# Re (P6_3/mmc): finding the thickness of a film with (0001) faces for a given mean nearest-neighbour distance

We seek the thickness of a film with (0001) faces at which Re (P6_3/mmc) has a mean nearest-neighbour distance of 2.7156 Å (tolerance 0.0020 Å). The mean nearest-neighbour distance is calculated with EAM, using LAMMPS. The available settings are 4.5, 6.7, 11.2 and 15.7 Å. Runs cannot be performed anywhere else.

At 4.5 Å the result is 2.6807 Å. Since the first run was already at an end of the range and came out too low, all remaining settings lie on one side. 6.7 Å is next and gives 2.7145 Å. This is within the tolerance of the target, so the search ends here.